The question considered here is at which biaxial strain in the (0001) plane the density of Hg2SeS (P3m1) reaches 7.70 g/cm³, to within 0.01 g/cm³. It is answered by calculations with WC in SIESTA. It should be understood that results can be obtained solely at -3, -2, -1 and 0 %.

Starting at 0 %, one obtains 7.62 g/cm³.

The value obtained so far is too low. Since stretching a crystal usually lowers its density, the next run is made at −2 %, which gives 7.78 g/cm³.

On a linear estimate from the preceding two runs, the target should be met near −1.0 %. The next run is at −1 %, the nearest setting available, and gives 7.70 g/cm³.

This value lies within the tolerance, so no further runs are needed.